# The maximum zone-centre phonon frequency without LO shift of TiO2 (P3_221) as a function of biaxial strain in the (0001) plane, with a search for a target value

Using PBE in VASP 6.6.1, I searched for the biaxial strain in the (0001) plane that gives TiO2 (P3_221) a maximum zone-centre phonon frequency without LO shift of 958 cm⁻¹, within 1 cm⁻¹. The available settings are -1.6, -0.8, 0, +0.8 and +1.6 %, and I have no runs between them.

Starting at 0 %, I get 953 cm⁻¹. As the value is too low and one run leaves the direction open, my second run is at -0.8 %, with 958 cm⁻¹. This result is within the tolerance, which ends the search after two runs.